Adjusting the pressure until IrSi (Pnma) has the wanted lattice parameter c

At what pressure does IrSi (Pnma) reach a lattice parameter c of 6.268 Å, to within 0.001 Å? I run r2SCAN calculations in GPAW to answer that. The available runs cover 0, 2.5, 5, 7.5 and 10 GPa, with nothing in between.

The first run, at 0 GPa, gives 6.281 Å.

So far the value comes out too high. I choose 5 GPa next because pressure usually shortens the lattice parameters, and it gives 6.271 Å.

A straight line through the last two runs reaches the target at about 6.5 GPa. The nearest setting available is 7.5 GPa, and it gives 6.268 Å.

This meets the target 6.268 Å within the tolerance, so no further runs are needed.